The search is for a crystal among 15 films with (11-20) faces whose electron affinity is 3.865 eV within 0.100 eV. Calculations with HSE06@PBE in GPAW are done for one candidate at a time. Structural relaxation was done separately with PBE, and the relaxed structures were used as input.

Earlier calculations provide band gap for all candidates, as summarised below.

```
candidate        crystal structure                   film  band gap (eV)
LiAlS2(11-20)                  R3m                  7.6 Å           3.66
K2Pb2SbP(11-20)               P3m1                  6.7 Å           0.78
MgZnO2(11-20)                P-6m2                  7.0 Å           2.93
InGaZnO4(11-20)                R3m                  8.4 Å           2.93
ZnCdSe2(11-20)                 R3m                 12.6 Å           2.10
GaAl3N4(11-20)                P3m1                  4.7 Å           2.95
CdS(11-20)                wurtzite                  6.3 Å           2.86
SiSnC2(11-20)                  R3m                  6.7 Å           1.08
Al2AsP(11-20)                 P3m1                 11.9 Å           2.31
NaYO2(11-20)                  R-3m                  3.4 Å           4.05
Cd3Te2Se(11-20)               P3m1                  9.2 Å           1.94
HfZnSb2(11-20)                 R3m                  4.5 Å           1.19
KYF4(11-20)                      –  8 Å, K at the surface           8.45
MgZnSe2(11-20)                 R3m                  4.1 Å           3.65
NaSbSeS(11-20)                 R3m                  4.1 Å           2.54
```

Earlier results for films with (11-20) faces indicate that those with a larger band gap mostly have a smaller electron affinity, and the choice was guided by this. Starting with LiAlS2(11-20), a value of 3.166 eV is found. Too low a value is obtained, so the search moves to a smaller band gap. Al2AsP(11-20), at 2.31 eV, gives 3.592 eV. A straight line through the last two results puts the target at a band gap of about 1.44 eV. Of the remaining candidates, HfZnSb2(11-20) comes nearest (1.19 eV), and it gives 4.067 eV. A linear estimate from the last two results places the target near a band gap of 1.67 eV. The closest remaining candidate is Cd3Te2Se(11-20), at 1.94 eV, which gives 3.954 eV. The search therefore stops here, since this is the crystal that was sought.